**The maximum zone-centre phonon frequency without LO shift of HfTaN2 (P-6m2) as a function of strain along [0001] under uniaxial stress**

Using VASP 6.6.1 with PBEsol, we search for the strain along [0001] under uniaxial stress giving HfTaN2 (P-6m2) a maximum zone-centre phonon frequency without LO shift of 649.80 cm⁻¹, within 0.90 cm⁻¹. Only the settings 0, +0.5, +1 and +1.5 % are available for runs.

The first run, at 0 %, gives 662.91 cm⁻¹.

Starting from an extreme setting left just one direction open once the first value proved too high. Next in line is +1 %, which yields 650.42 cm⁻¹. That is close enough to the target of 649.80 cm⁻¹, and the search stops here.